BaNi2As2 (I4/mmm): finding the biaxial strain in the (001) plane that gives a chosen density

At what biaxial strain in the (001) plane does the density of BaNi2As2 (I4/mmm) reach 6.535 g/cm³, within 0.006 g/cm³? Calculations with MACE-MPA-0 in MACE answer this question. The available runs are limited to 0, +0.75, +1.5 and +2.25 %.

Starting at 0 %, we obtain 6.651 g/cm³.
The value so far is too high. It is known that stretching a crystal usually lowers its density. The next setting is therefore +0.75 %, on the side this points to. It gives 6.614 g/cm³.
A straight line through the last two runs reaches the target at about +2.35 %. The nearest available setting is +2.25 %, and it gives 6.537 g/cm³.
The result falls within the tolerance around the target. The search is complete after three runs.